# Band gap of Ga5InP6 (P3m1) as a function of shear strain between [1-100] and [11-20]

Task: find the shear strain between [1-100] and [11-20] that brings the band gap of Ga5InP6 (P3m1) to 0.916 eV (tolerance 0.020 eV). Method: r2SCAN, program: VASP. Admissible settings: 0, +1.8, +3.6 and +5.4 %. No intermediate values can be computed.

The first run, at +3.6 %, gives 1.108 eV. Too high, direction unknown. Second run at 0 %: 1.271 eV. Wrong direction. The next run, at +5.4 % on the other side, gives 0.928 eV. The deviation from the target 0.916 eV is within the tolerance. The search ends here.